Screening crystals of four elements by volume per atom

We screen 10 crystals of four elements for a volume per atom of 12.70 Å³, with a tolerance of 0.40 Å³. Each calculation uses PET-OMat-S in UPET 0.3.1 and treats a single candidate. The table below lists the known mean atomic mass of each candidate.

\begin{tabular}{lr}
\hline
candidate & mean atomic mass (u) \\
\hline
LiMnAsO4 (Pnma) & 28.7 \\
Ga4In2As5N (Cm) & 74.8 \\
GaB2SbN2 (P3m1) & 40.2 \\
VSi5SnC5 (Cm) & 30.8 \\
SrCaNi8Sn4 (I422) & 76.6 \\
YMg2VO6 (Cc) & 28.4 \\
TiCoPtMo (F-43m) & 99.5 \\
Mg6SiGeSn (Imm2) & 40.6 \\
Si3Ge2SnC2 (Pm) & 46.5 \\
MnFeNi2Ge2 (P-6m2) & 62.2 \\
\hline
\end{tabular}

Earlier results for crystals of four elements show that a higher mean atomic mass mostly goes with a larger volume per atom. This trend guides the choice of candidates. Our first candidate, Ga4In2As5N, yields 23.17 Å³. The value lies above the target, so we move to a lower mean atomic mass. YMg2VO6 has 28.4 u and gives 12.83 Å³. The search is complete after two runs, as this crystal meets the target within the tolerance.